Task: find the pressure at which the lattice parameter c of AlGaSbAs (P3m1) reaches 6.8329 Å, within 0.0030 Å. Calculations use rSCAN in VASP 6.6.1. Only 0, 0.5, 1 and 1.5 GPa are available as settings for the runs.

At 0 GPa, the first calculation yields 6.8832 Å. Status: the value is too high. It is known that pressure usually shortens the lattice parameters. Setting 1 GPa lies on the side this indicates, and its result is 6.8490 Å. By a linear estimate the target lies at about 1.47 GPa. The nearest setting, 1.5 GPa, is run next and gives 6.8328 Å. This is within tolerance of the target, and the search ends.

All runs from this section are given below in order of execution.

| pressure (GPa) | c (Å) |
|---|---|
| 0 | 6.8832 |
| 1 | 6.8490 |
| 1.5 | 6.8328 |